Task: among 11 crystals of space group Cm that contain selenium, find one with a maximum zone-centre phonon frequency without LO shift of 185.78 cm⁻¹, within 10.00 cm⁻¹. Method: PET-OMat-S. Program: UPET 0.3.1. One candidate per run. For each candidate, earlier calculations provide the bulk modulus. These values are listed below.

```
candidate    bulk modulus (GPa)
Cu6SeS5                    78.2
BiSb3Te3Se3                16.7
GaMo4Se4S4                 83.6
MgMnTeSe                   55.0
Sb4Te5Se                   12.9
Sn2Bi2Se5                  30.6
NbBiSe4                    14.3
ZnCd2HgSe4                 45.7
Mg3Cd3Te5Se                35.9
Zn3PbTe2SeS                36.1
Fe3Ni3Se4                  81.3
```

Earlier data on crystals of space group Cm that contain selenium: bulk modulus and maximum zone-centre phonon frequency without LO shift mostly rise together. So a higher bulk modulus points to a higher maximum zone-centre phonon frequency without LO shift. This guides the selection. The first candidate, Zn3PbTe2SeS, gives 277.44 cm⁻¹. The last result is too high, so the search moves to a lower bulk modulus. Sb4Te5Se (12.9 GPa) gives 166.95 cm⁻¹. A straight line through the last two results puts the target at a bulk modulus of about 16.9 GPa. Of the candidates left, BiSb3Te3Se3 comes nearest with 16.7 GPa, and it gives 182.81 cm⁻¹. The run for BiSb3Te3Se3 gives 182.81 cm⁻¹. The target is met. Total: three runs.